One of 8 crystals that contain phosphorus is to be found whose estimated Vickers hardness is 6.2 GPa, to within 0.3 GPa. optB88-vdW calculations in SIESTA treat one candidate at a time.

From earlier calculations, the candidates have the following bulk moduli:

| candidate | structure | bulk modulus (GPa) |
|---|---|---|
| GaBAsP | R3m | 90.16 |
| AlBP2 | R3m | 100.61 |
| In4Sb3P | P-43m | 41.64 |
| InBSbP | R3m | 67.73 |
| B2PN | P-4m2 | 215.02 |
| Al4PN3 | Cm | 141.30 |
| InP | zinc blende | 60.02 |
| GaInSbP | R3m | 51.17 |

Since earlier results for crystals that contain phosphorus mostly pair a higher bulk modulus with a higher estimated Vickers hardness, the search is guided by the bulk modulus.

1. Starting with Al4PN3, the calculation gives 12.3 GPa.
2. Since the value is too high, the next candidate has a lower bulk modulus: AlBP2, with 100.61 GPa. Result: 10.7 GPa.
3. The result is above the target. A lower bulk modulus is needed, so InBSbP (67.73 GPa) comes next and gives 6.4 GPa.

That is the crystal we were looking for, found after three runs.